This entry searches 11 crystals that contain ruthenium for a density of 8.969 g/cm³, allowing a deviation of 0.200 g/cm³. Each candidate is calculated separately with rev-vdW-DF2 in CP2K 2026.2.

As a guide, the table below gives the mean atomic mass, which is known for every candidate:

| candidate | structure | mean atomic mass (u) |
|---|---|---|
| Ru2BiAsO6 | R3 | 58 |
| RuMo | WC type | 99 |
| NiRu3 | Pmmm | 90 |
| LiCu3Ru2S6 | C2/m | 49 |
| RuSb2 | Pnnm | 115 |
| NiRu3 | Pmm2 | 90 |
| VRuSi | half-Heusler | 60 |
| HfRuP | P-62m | 104 |
| TiTaCo2Ru2 | Imm2 | 91 |
| AlRu | NiAs type | 64 |
| Ru2SiGe | Heusler | 76 |

The choice follows a trend seen in earlier results for crystals that contain ruthenium, in which a higher mean atomic mass mostly goes with a higher density.

The search begins with LiCu3Ru2S6. Its density is calculated to be 4.353 g/cm³. As the result falls short of the target, the next candidate should have a higher mean atomic mass. NiRu3 (Pmmm), with 90 u, gives 11.500 g/cm³. According to a linear estimate, a mean atomic mass of approximately 75 u should meet the target. The nearest of the remaining crystals is Ru2SiGe, whose mean atomic mass is 76 u, and the calculation gives 9.373 g/cm³. As the result exceeds the target, the next candidate should have a lower mean atomic mass. AlRu, with 64 u, gives 7.561 g/cm³. The search ends without a match. From the results so far and the rule that guided the search, the wanted crystal should have a mean atomic mass between 64 u and 76 u. None of the untried candidates falls in that range. The closest result was that of Ru2SiGe, at 9.373 g/cm³.